Using PBEsol in the unnamed plane-wave code, we calculate the formation energy of candidates from a set of 12 crystals that contain scandium, one at a time, until one lies within 0.1000 eV/atom of −3.3357 eV/atom. The table below lists the mean nearest-neighbour distance of each candidate, taken from earlier calculations.

```json
[
  {"candidate": "Y7ScO12", "structure": "Pm", "mean nearest-neighbour distance (Å)": 2.2252},
  {"candidate": "Sc2O3", "structure": "R-3", "mean nearest-neighbour distance (Å)": 2.0507},
  {"candidate": "Sc2GeTe3Se", "structure": "Imm2", "mean nearest-neighbour distance (Å)": 2.7934},
  {"candidate": "Sc3GaInN5", "structure": "R3m", "mean nearest-neighbour distance (Å)": 2.2144},
  {"candidate": "ScAl2Cu3O6", "structure": "C2/m", "mean nearest-neighbour distance (Å)": 1.8715},
  {"candidate": "Sc3TiN4", "structure": "Pm-3m", "mean nearest-neighbour distance (Å)": 2.1956},
  {"candidate": "ScHf3Ti4Si8", "structure": "Pm", "mean nearest-neighbour distance (Å)": 2.5123},
  {"candidate": "Sc6TeO12", "structure": "R-3", "mean nearest-neighbour distance (Å)": 1.9963},
  {"candidate": "CaMg4Sc", "structure": "F-43m", "mean nearest-neighbour distance (Å)": 3.1427},
  {"candidate": "YScSi2O7", "structure": "C2/c", "mean nearest-neighbour distance (Å)": 1.7264},
  {"candidate": "Sc5GaN6", "structure": "C2/m", "mean nearest-neighbour distance (Å)": 2.2002},
  {"candidate": "La3ScTi2O9", "structure": "P4/mmm", "mean nearest-neighbour distance (Å)": 2.1231}
]
```

Earlier results for crystals that contain scandium show that those with a larger mean nearest-neighbour distance mostly have a higher formation energy. We use this to guide the choice.

The first candidate is CaMg4Sc, and its formation energy comes out as −0.0165 eV/atom.

To bring the result down, we choose Sc2O3, whose mean nearest-neighbour distance of 2.0507 Å is smaller. Its result is −3.5549 eV/atom.

Drawing a straight line through the last two points, we expect the target near a mean nearest-neighbour distance of 2.1183 Å. We pick La3ScTi2O9 (2.1231 Å), the nearest remaining, and get −3.3281 eV/atom.

With this result, the crystal we were after has been found.